Which of 13 crystals of space group C2/m has a formation energy of -1.505 eV/atom, within 0.080 eV/atom? The formation energy is calculated with r2SCAN in VASP, one candidate at a time. Each candidate's mean nearest-neighbour distance is known from earlier calculations and appears in the following table.

<table>
<tr><th>candidate</th><th>mean nearest-neighbour distance (Å)</th></tr>
<tr><td>HfTiMo2S8</td><td>2.43</td></tr>
<tr><td>WMo3</td><td>2.73</td></tr>
<tr><td>Pb3Te2Se</td><td>3.15</td></tr>
<tr><td>ZrNbRe2</td><td>2.77</td></tr>
<tr><td>ZrHfN2</td><td>2.24</td></tr>
<tr><td>MgAlMo4</td><td>2.68</td></tr>
<tr><td>Hg2Pb3Te5</td><td>3.13</td></tr>
<tr><td>Na6ZnGe2</td><td>2.82</td></tr>
<tr><td>WMoO6</td><td>1.90</td></tr>
<tr><td>HfTi3S8</td><td>2.40</td></tr>
<tr><td>Hf2TaW2C5</td><td>2.19</td></tr>
<tr><td>GaBiTe3</td><td>2.87</td></tr>
<tr><td>Ti3Mo4</td><td>2.67</td></tr>
</table>

Earlier results for crystals of space group C2/m link mean nearest-neighbour distance and formation energy: where the mean nearest-neighbour distance is larger, the formation energy is mostly higher. This rule guides the search. ZrHfN2 comes first. Its formation energy is -1.996 eV/atom. The result is too low. Next is HfTiMo2S8, whose mean nearest-neighbour distance is larger at 2.43 Å, and it gives -1.103 eV/atom. The last two results, joined by a straight line, suggest a mean nearest-neighbour distance of about 2.34 Å. Among the remaining crystals, HfTi3S8 at 2.40 Å is closest. It gives -1.469 eV/atom. This crystal is the one that was looked for, so the search ends here.